# Finding the biaxial strain in the (010) plane that brings Al4GaInN6 (Cm) to a chosen minimum direct gap

At which biaxial strain in the (010) plane does the minimum direct gap of Al4GaInN6 (Cm) reach 2.521 eV, within 0.006 eV? Calculations with PBEsol in SIESTA answer this. A prior relaxation with PBE fixes the crystal structures used here. Each candidate setting must come from this list: -3, -2, -1 and 0 %.

Starting at 0 %, we get 2.411 eV.

No setting lies past the first one, and that first run gives a value that is too low. The search therefore turns to the remaining side and tries -1 %, which produces 2.476 eV.

A linear estimate from the last two results points to about -1.7 %. We run the closest setting, -2 %, and get 2.508 eV.

The change moved the result toward the target but not all the way. A run at -3 % gives 2.524 eV.

This one is within the tolerance, and the search finishes.